Strain along [1-100] under uniaxial stress required for a target density in WMoSe2S2 (P-6m2)

WMoSe2S2 (P-6m2): the strain along [1-100] under uniaxial stress is sought at which the density equals 7.614 g/cm³ within 0.005 g/cm³. Runs use LDA in SIESTA. Runs are available only at -1, -0.5, 0, +0.5 and +1 %.

Starting at 0 %, the calculation gives 7.666 g/cm³. Current result: too high. Because stretching a crystal usually lowers its density, the search moves to +0.5 %. Result: 7.641 g/cm³. The last two runs, joined by a straight line, put the target near +1.04 %. The run at +1 %, the closest setting available, gives 7.617 g/cm³. The result lies within tolerance. Total: three runs.